### The lattice parameter a of Ta2O5 (I4/mmm) as a function of pressure

The question considered here is the pressure at which Ta2O5 (I4/mmm) attains a lattice parameter a of 5.273 Å, with a tolerance of 0.002 Å. Calculations with SevenNet-l3i5, carried out in SevenNet, are used to answer it. Calculations are available only at 0, 2, 4 and 6 GPa.

A first calculation at 6 GPa yields 5.255 Å. Pressure usually shortens the lattice parameters, as is known. As the value so far is too low, the search continues with 4 GPa, which produces 5.263 Å. A linear estimate from the last two runs places the target at about 1.5 GPa. The run is made at 2 GPa, the nearest available setting, and gives 5.274 Å. This is within the tolerance of the target, and the search ends here.

The runs described above are listed below in the order in which they were carried out.

```
pressure (GPa),a (Å)
6,5.255
4,5.263
2,5.274
```